**Which strain along [0001] under uniaxial stress brings Ga2In2SbAs3 (R3m) to the wanted mean nearest-neighbour distance**

The question was at which strain along [0001] under uniaxial stress the mean nearest-neighbour distance of Ga2In2SbAs3 (R3m) reaches 2.5297 Å, within 0.0010 Å. I answered it with GFN1-xTB calculations in tblite. Keep in mind that the calculations can only be done at -1.5, -0.75, 0, +0.75 and +1.5 %.

At -0.75 %, the first result was 2.5342 Å. With the current value too high, and given that stretching a crystal usually moves its atoms apart, the sensible next step was -1.5 %. It produced 2.5300 Å. That was close enough, so the search ended after two runs.